For 14 crystals that contain arsenic, the question is which one reaches a Debye temperature of 267.28 K within 10.00 K. One candidate after another is calculated with PET-MAD-S 1.6+D3(BJ), using UPET. Earlier calculations give the mean nearest-neighbour distance of each candidate, as listed below.

```
candidate           mean nearest-neighbour distance (Å)
In6SbAsP4 (Cm)                                   2.5706
In5SbAs4 (I-4m2)                                 2.6521
In4SbAsP2 (P-4m2)                                2.6042
Al3AsP2 (Cm)                                     2.3760
Li2Zn2AsP (P-4m2)                                2.4786
In6As5P (P3m1)                                   2.6069
In5As3P2 (R3m)                                   2.5772
RuAs2 (Pnnm)                                     2.4430
Ga2In2SbAsP2 (Pm)                                2.4512
In3AsP2 (Imm2)                                   2.5571
Al5As3P2 (Imm2)                                  2.3916
AlGa2As3 (P3m1)                                  2.4413
ZnCdAsI (R3m)                                    2.5170
AlAs (zinc blende)                               2.4479
```

For crystals that contain arsenic, earlier results indicate that the Debye temperature is mostly lower where the mean nearest-neighbour distance is larger. This trend guides the choice.

1. As a starting point, In5As3P2 is calculated, giving a Debye temperature of 245.52 K.
2. This is too low, so a crystal with a smaller mean nearest-neighbour distance comes next: In3AsP2, whose mean nearest-neighbour distance is 2.5571 Å. It gives 261.72 K.

That crystal meets the target of 267.28 K, and the search stops here.